Which of these 10 crystals that contain niobium has a band gap of 0.45 eV, within 0.10 eV? I calculated the band gap with HSE06 in the unnamed code, one candidate at a time. Before these calculations, the structures had been relaxed with r2SCAN.

The table below lists the mean atomic mass of each candidate, which was already known.

| candidate | mean atomic mass (u) |
|---|---|
| TaNbO5 (Cmmm) | 50.55 |
| NbPt3 (P6_3/mmc) | 169.54 |
| Nb3Pd (Cmmm) | 96.28 |
| NbWSiC (Pmm2) | 79.21 |
| Nb6PbO16 (Amm2) | 44.37 |
| Nb3Mo (Cmcm) | 93.67 |
| Nb2Cu3O8 (P-1) | 38.80 |
| KNbO3 (P4mm) | 36.00 |
| Nb2Se5 (Pbam) | 82.95 |
| Nb2V2CN3 (P3m1) | 42.72 |

Earlier results for crystals that contain niobium show that those with a higher mean atomic mass mostly have a smaller band gap. I used this to guide the choice.

I started with Nb2Cu3O8, which gives 2.86 eV. Above the target, so I went to a higher mean atomic mass. Nb3Pd (96.28 u) gives 0.00 eV. Linear estimate: mean atomic mass of about 87.24 u. Nearest candidate left: Nb2Se5 (82.95 u), result 0.49 eV. This crystal is the match, and the search is finished after three runs.